The task is to find which of 12 crystals that contain oxygen has a maximum zone-centre phonon frequency without LO shift of 574.3 cm⁻¹, within 8.0 cm⁻¹. We calculate the maximum zone-centre phonon frequency without LO shift for one candidate at a time with PBE+D3(BJ) in the unnamed code.

Earlier calculations give the volume per atom for each of the candidates, as listed below.

```
candidate  structure  volume per atom (Å³)
NaBiO2          P4mm                15.202
AlBiO3           R-3                13.933
SrZrBr2O2       P4mm                20.201
TiWO4          P-6m2                11.402
LuBiS2O       P4/nmm                20.667
ZnCu3O4         I4mm                11.806
WMoO4          P-3m1                11.483
HgO           P3_221                17.109
PbGeO3          Cmcm                12.407
Al2O3            R-3                 9.019
MgSn5O6           Cm                17.292
AlCuO2          R-3m                 9.985
```

For crystals that contain oxygen, earlier results suggest that the volume per atom and the maximum zone-centre phonon frequency without LO shift move in opposite directions: a larger volume per atom mostly means a lower maximum zone-centre phonon frequency without LO shift. The choice of candidate follows this rule. The first candidate is AlBiO3, and its maximum zone-centre phonon frequency without LO shift comes out as 705.8 cm⁻¹. To bring the result down, we choose MgSn5O6, whose volume per atom of 17.292 Å³ is larger. Its result is 561.0 cm⁻¹. A straight line through the last two results puts the target at a volume per atom of about 16.983 Å³. Among the remaining candidates, HgO comes nearest (17.109 Å³), and it gives 568.2 cm⁻¹. This crystal meets the target of 574.3 cm⁻¹ within the tolerance, so we stop after three runs.